The task: find, among 13 crystals that contain tantalum, a crystal whose volume per atom equals 10.48 Å³ to within 0.50 Å³. PBE calculations in VASP 6.6.1 handle one candidate at a time. The mean atomic mass is known beforehand for every candidate, as the table shows.

| candidate | mean atomic mass (u) |
|---|---|
| TaPb2 (P6/mmm) | 198 |
| La2Ta (P-6m2) | 153 |
| TaW (Cmmm) | 182 |
| Ta2W (I4/mmm) | 182 |
| HfTaN3 (R-3) | 80 |
| Ta2F (R-3m) | 127 |
| TaTl3P2 (P-3m1) | 143 |
| TaRhN2 (P4/mmm) | 78 |
| TaAs (P6_3/mmc) | 128 |
| LaTaO (P4/nmm) | 112 |
| SmTa3Cl2 (I4/mmm) | 127 |
| HfTaN3 (R3c) | 80 |
| Ta2Si3 (C2/m) | 89 |

Among crystals that contain tantalum, a higher mean atomic mass mostly goes with a larger volume per atom, according to earlier results. This guides our choice of candidates.

1. A first calculation for SmTa3Cl2 yields 19.88 Å³.
2. Too high, so we turn to a lower mean atomic mass and pick TaRhN2 (78 u). The result is 10.62 Å³.

The result satisfies the target 10.48 Å³, so the search ends here. It takes two runs.